Search among crystals of space group Amm2 for a set band gap

This memo tracks a search over 12 crystals of space group Amm2. Target band gap: 2.69 eV, within 0.10 eV. Runs use PBEsol in VASP, one crystal at a time. The table lists the known mean atomic mass of each candidate.

```json
[
  {"candidate": "In4AsP3", "mean atomic mass (u)": 78},
  {"candidate": "Si3Ge3SnC", "mean atomic mass (u)": 54},
  {"candidate": "NaLiB2H8", "mean atomic mass (u)": 5},
  {"candidate": "Li5PS4Cl2", "mean atomic mass (u)": 22},
  {"candidate": "GdY3Cu2O8", "mean atomic mass (u)": 49},
  {"candidate": "ZrMoH", "mean atomic mass (u)": 63},
  {"candidate": "ScTaGe2O6", "mean atomic mass (u)": 47},
  {"candidate": "K2PdBr3Cl", "mean atomic mass (u)": 66},
  {"candidate": "Ba3ZrTi2O9", "mean atomic mass (u)": 50},
  {"candidate": "La2MgSi3Ge3", "mean atomic mass (u)": 67},
  {"candidate": "MgZnCd2S2O2", "mean atomic mass (u)": 51},
  {"candidate": "SrCa2Ti3O9", "mean atomic mass (u)": 30}
]
```

Earlier results for crystals of space group Amm2 show that a higher mean atomic mass mostly goes with a smaller band gap. This guides the choice.

We start with K2PdBr3Cl. Result: 1.19 eV. The result is below target. We move to a lower mean atomic mass and pick GdY3Cu2O8 (49 u). Result: 0.00 eV. GdY3Cu2O8 went the wrong way. So the mean atomic mass is not all that counts. We go on. To raise the value, we pick a crystal with a lower mean atomic mass, Li5PS4Cl2 at 22 u. It gives 2.63 eV. This crystal fits the target 2.69 eV. The search ends here, after three runs.